The biaxial strain in the (001) plane at which AlGaO3 (Cm) reaches a given band gap

The question here is what biaxial strain in the (001) plane brings the band gap of AlGaO3 (Cm) to 3.03 eV, within 0.01 eV. Runs with PBEsol in VASP are used to find it. Within this data set, results can only be looked up at 0, +0.75, +1.5 and +2.25 %.

Starting at +2.25 %, the calculation gives 2.94 eV. The search started at one end of the available settings. That first value is too low, so the remaining candidates all lie on one side, and +1.5 % comes next. Its result is 3.03 eV. Since this falls within the tolerance, the search is complete.